This search looks for the biaxial strain in the (0001) plane at which AlBN2 (P3m1) reaches a mean nearest-neighbour distance of 1.6800 Å, within 0.0010 Å. I ran the calculations with PW91 in SIESTA 5.4.2. My runs are restricted to a fixed set of settings, namely 0, +1.5, +3 and +4.5 %.

The first run, at +1.5 %, gave 1.6637 Å.

So far the result is too low. It is known that stretching a crystal usually moves its atoms apart. On that basis I continued with +4.5 %, which gave 1.6802 Å.

The result lies within the tolerance of the target, so no further runs are needed.